## Picking a crystal with a given effective hole mass from crystals of space group R3m

Goal: among 14 crystals of space group R3m, find one whose effective hole mass is 0.83 mₑ, allowing 0.10 mₑ either way. We run PBEsol in SIESTA 5.4.2 for one candidate at a time.

For each candidate, the band gap is already known from earlier calculations:

| candidate | band gap (eV) |
|---|---|
| ZrSiC2 | 0.95 |
| K4CdAsP | 0.81 |
| Zn4PbTe5 | 0.66 |
| AlGaSbP | 0.39 |
| Al3Ga2As2P3 | 1.20 |
| Sc4In3N7 | 0.76 |
| KNO3 | 2.83 |
| Mg4SnTeSe4 | 0.51 |
| Zn4PbS5 | 0.64 |
| VTl3Se3S | 1.43 |
| LaN3O6 | 2.12 |
| Zn4PbSe5 | 0.69 |
| Al3In2AsP4 | 1.29 |
| NaScTeS | 0.45 |

To choose among the candidates, we lean on earlier results for crystals of space group R3m. In those, a larger band gap mostly came with a larger effective hole mass.

Our first calculation is for AlGaSbP. The result is 0.14 mₑ. Too low, so the next candidate should have a larger band gap. We take ZrSiC2 (0.95 eV) and get 0.76 mₑ. This is close enough to the target of 0.83 mₑ, so the search ends with this crystal after two runs.